This search runs through 9 crystals that contain chromium one by one. It stops at a density of 8.422 g/cm³, within 0.100 g/cm³. All calculations use MACE-MPA-0 in MACE. For every candidate, the mean atomic mass is already known:

| candidate | mean atomic mass (u) |
|---|---|
| HfTiCr2N2 (Pm) | 60 |
| CrMo2N3 (R-3c) | 48 |
| Ti2Cr6CN3 (C2) | 38 |
| CrWMo2N4 (P-3m1) | 60 |
| CrMo2N3 (Cmc2_1) | 48 |
| VCrCN (Cm) | 32 |
| HfTiCrN3 (P3m1) | 53 |
| CrP (NiAs type) | 41 |
| Hf3Cr2Al3 (P6_3/mcm) | 90 |

Earlier results for crystals that contain chromium show a trend. Those with a higher mean atomic mass mostly have a higher density. This guides the choice.

Candidate one is Ti2Cr6CN3. Result: 6.252 g/cm³. The result is too low. Next is HfTiCr2N2, with a higher mean atomic mass (60 u). It gives 8.536 g/cm³. Too high. CrMo2N3 (R-3c), with a lower mean atomic mass of 48 u, comes next. It yields 8.384 g/cm³. This is the crystal that was looked for. The search took three runs.